This section searches 11 crystals that contain phosphorus for one whose band gap is 1.770 eV, within 0.050 eV. Each candidate is calculated in turn with SCAN in GPAW 26.7.0. Structural relaxation had been done earlier, with PBE. The table below gives the known mean atomic mass of each candidate.

<table>
<tr><th>candidate</th><th>structure</th><th>mean atomic mass (u)</th></tr>
<tr><td>Al4As3P</td><td>P-43m</td><td>45.5</td></tr>
<tr><td>Ga8As7P</td><td>Cm</td><td>69.6</td></tr>
<tr><td>Al3As2P</td><td>Imm2</td><td>43.6</td></tr>
<tr><td>Al4As3P</td><td>Cc</td><td>45.5</td></tr>
<tr><td>Al5GaSbP5</td><td>Cm</td><td>40.1</td></tr>
<tr><td>Ta2Nb2AsP3</td><td>Cm</td><td>89.4</td></tr>
<tr><td>Al5In2As6P</td><td>Cm</td><td>60.4</td></tr>
<tr><td>Al2Ga4As3P3</td><td>Cm</td><td>54.2</td></tr>
<tr><td>Al5GaInAs6P</td><td>Cm</td><td>57.1</td></tr>
<tr><td>AlInP2</td><td>R3m</td><td>50.9</td></tr>
<tr><td>Al6As5P</td><td>P31m</td><td>47.3</td></tr>
</table>

Since earlier results for crystals that contain phosphorus show that those with a higher mean atomic mass mostly have a smaller band gap, the mean atomic mass of each candidate offered a guide to where its band gap would lie. Al2Ga4As3P3 is calculated first. Its band gap is 1.312 eV. The result is too low. Turning to a lower mean atomic mass, the next candidate is Al3As2P (43.6 u), which gives 1.778 eV. The search ends here, as this crystal is the one that was looked for.